Calculations with PBEsol in the unnamed plane-wave code are used to find the biaxial strain in the (10-10) plane at which PtRu9 (P-6m2) has a volume per atom of 13.240 Å³. A deviation of up to 0.010 Å³ is accepted. Only -1.5, -1, -0.5 and 0 % are possible as settings for the runs.

A first run at -1 % gives 13.326 Å³. The current result is too high, and stretching a crystal usually gives it more volume. The search therefore continues with -1.5 %, which gives 13.241 Å³. This result is close enough to the target, so no further run is needed.